Which value of the biaxial strain in the (010) plane gives Al2GaInO6 (Cm) the required density

We want the biaxial strain in the (010) plane that brings the density of Al2GaInO6 (Cm) to 5.32 g/cm³, with a tolerance of 0.01 g/cm³. To find it, we run calculations with r2SCAN in the unnamed code at several settings. The available settings are limited to -3, -2, -1 and 0 %.

The first run, at 0 %, gives 5.11 g/cm³. So far the result is too low. Here it helps that stretching a crystal usually lowers its density. Following that, we move to -1 %, which gives 5.18 g/cm³. The last two runs define a straight line that meets the target at around -3.0 %. At -3 %, the closest setting, we get 5.32 g/cm³. We are within the tolerance now, and the search stops.